This section looks at the band gap of HfSnO4 (Cmmm). We look for the strain along [100] under uniaxial stress where it equals 2.29 eV, within 0.02 eV. All runs use PBE in Quantum ESPRESSO. The relaxation of the structures was done beforehand, with PBEsol. The runs are limited to -2.4, -1.2, 0, +1.2 and +2.4 %.

We begin with a run at 0 %. It gives 2.44 eV. This is too high. One run does not show which way to go. So we make a second run at -1.2 %. It gives 2.52 eV.

We draw a straight line through the last two results. It meets the target at about +2.2 %. So we run at +2.4 %, the closest available setting, and get 2.29 eV. This result is within the tolerance. The search took three runs in total.